Here it is shown how one of 11 films with (110) faces can be found with an ionisation energy within 0.080 eV of 5.781 eV. Each calculation is made with HSE06+D3(BJ) in VASP and covers a single candidate. For the relaxation of the crystal structures, which was done before these calculations, PBE had been used.

From earlier calculations, the band gap is already available for every candidate. These values are shown below.

```
candidate,crystal structure,film,band gap (eV)
KBH4(110),F-43m,9.5 Å,6.430
HgSe(110),zinc blende,15.5 Å,0.685
InAs(110),zinc blende,10.9 Å,1.178
SrTe(110),rock salt,11.9 Å,2.167
LuN(110),rock salt,10.1 Å,1.559
InSb(110),zinc blende,4.7 Å,1.679
CsCl(110),rock salt,7.5 Å,5.001
Al5Sb2As3(110),–,"10 Å, Sb at the surface",0.888
AlAs(110),zinc blende,8.1 Å,1.872
CuCl(110),zinc blende,9.6 Å,2.701
Al5As3P2(110),–,"10 Å, P at the surface",1.458
```

In earlier results for films with (110) faces, crystals with a larger band gap mostly showed a higher ionisation energy. Candidates are therefore picked with this trend in mind. A value of 5.195 eV is obtained for Al5Sb2As3(110), the first candidate. The result lies below the target. For this reason AlAs(110) is taken next, as its band gap is larger (1.872 eV). A value of 5.848 eV is obtained. With 5.848 eV, the result for AlAs(110) lies within the tolerance, so the search is finished.